Using VASP 6.6.1 with rSCAN, the workflow calculates the density of 10 crystals that contain fluorine one by one until it finds a value of 4.6 g/cm³, within 0.2 g/cm³.

Each candidate's mean atomic mass is already known and serves as a guide. The values are listed below.

| candidate | structure | mean atomic mass (u) |
|---|---|---|
| LiBF4 | P-43m | 15.6 |
| ZrNF | half-Heusler | 41.4 |
| HfNF | half-Heusler | 70.5 |
| MgF2 | fluorite | 20.8 |
| LaBiTe2F2 | P3m1 | 106.8 |
| LiF | rock salt | 13.0 |
| TiNF | half-Heusler | 27.0 |
| Cd2HgF6 | P-3m1 | 59.9 |
| TaO2F | P4/mmm | 58.0 |
| MgF2 | rutile | 20.8 |

For crystals that contain fluorine, a higher mean atomic mass has mostly been found together with a higher density in earlier results. The search uses this to decide which candidate to calculate next. For MgF2 (rutile), the first crystal calculated, the density is 3.2 g/cm³. With the last result too low, ZrNF is chosen next for its higher mean atomic mass of 41.4 u. Its calculation gives 6.0 g/cm³. From the last two points, a linear estimate suggests a mean atomic mass of roughly 31.1 u. The candidate nearest to this is TiNF, with 27.0 u, and its result is 4.6 g/cm³. This crystal is therefore the one the search was looking for, and the search ends after three runs.